Among 13 crystals of space group R3m, one with a band gap of 1.2 eV within 0.1 eV is sought. HSE06 calculations in VASP 6.6.1 treat one candidate at a time. The geometries were relaxed with r2SCAN prior to these calculations.

The mean atomic mass is already known for each candidate:

```
candidate,mean atomic mass (u)
Al4As3P,45.46
ZnSnN2,53.03
Mg2AuN,64.90
AlSbO3,39.35
Sn4Se3S5,72.67
AlGa4As5,68.05
Al3In2As3P2,59.73
Zn5TeSeS3,62.97
In4As3P,89.38
Hg5TeSeS3,130.57
SrZrPI,84.18
Ga2In5Sb7,111.85
KNaNb2O6,34.39
```

Among crystals of space group R3m, a higher mean atomic mass has mostly gone with a smaller band gap in earlier results. The choice of the next candidate relies on this, within crystals of space group R3m only.

1. AlSbO3 comes first and gives 4.3 eV.
2. Above target, so a higher mean atomic mass is needed. In4As3P, at 89.38 u, gives 0.6 eV.
3. A linear estimate through the last two points gives a mean atomic mass of about 81.27 u, so SrZrPI, at 84.18 u, is next. It yields 0.0 eV.
4. With SrZrPI, the result moved the wrong way despite its mean atomic mass. Other factors play a part, and the search goes on. The next candidate, Al3In2As3P2, has a lower mean atomic mass of 59.73 u and gives 1.6 eV.
5. A straight line through the last two results puts the target at a mean atomic mass of about 65.84 u. Mg2AuN comes nearest among those left (64.90 u) and gives 0.0 eV.
6. The result falls short of the target. Next is Zn5TeSeS3, whose mean atomic mass is lower at 62.97 u, and it gives 1.2 eV.

The value lies within the tolerance, so this crystal is the answer to the search.